There are 9 films that contain lithium to choose from. We want one with an electron affinity of 0.754 eV, give or take 0.070 eV. Each candidate is calculated in turn with HSE06@PBE in GPAW. The crystal structures were relaxed beforehand with a different method, PBE. For each candidate, the band gap comes from earlier calculations. They are listed here.

```
candidate,crystal structure,film,band gap (eV)
LiMgP(10-10),P-62m,11.3 Å,1.3
Li3P(11-20),P6_3/mmc,6.3 Å,1.6
CsLiTeO4(100),I-4,6.0 Å,4.9
Li2CO3(001),C2/c,8.7 Å,6.7
LiI(110),rock salt,6.4 Å,4.1
LiSbSe2(010),P2_1/m,8.6 Å,1.0
Li2O(110),antifluorite,8.2 Å,4.8
NaLiAl2S4(11-20),P3m1,9.6 Å,3.4
Li3LaSeC(11-20),P3m1,10.1 Å,1.6
```

Earlier results for films that contain lithium show a pattern. Those with a larger band gap mostly have a smaller electron affinity. This guides the choice of the next candidate.

The search begins with Li3LaSeC(11-20). The calculation gives 1.691 eV. Too high. LiI(110) has a larger band gap, namely 4.1 eV, so it comes next. It gives 2.095 eV. Against expectation, LiI(110) moved the value away from the target. The band gap is only part of the story. We keep looking. To bring the value down, we need a larger band gap. CsLiTeO4(100) has 4.9 eV and gives 2.742 eV. CsLiTeO4(100) breaks the rule of thumb. Its result is further from the target. Other things besides the band gap matter. The search continues. To bring the value down, we need a larger band gap. Li2CO3(001) has 6.7 eV and gives 0.761 eV. The result is within the tolerance of the target value. This crystal is the answer.